Runs in tblite with GFN1-xTB are used to find the strain along [11-20] under uniaxial stress at which the volume per atom of B3P2N (P3m1) comes to 9.96 Å³, to within 0.01 Å³. No setting other than -0.75, 0, +0.75 and +1.5 % can be run.

First run at 0 %: the result is 10.00 Å³.

−0.75 % is tried next because the value so far is too high and stretching a crystal usually gives it more volume. The result is 9.96 Å³. The result is within the tolerance. The search is complete after two runs.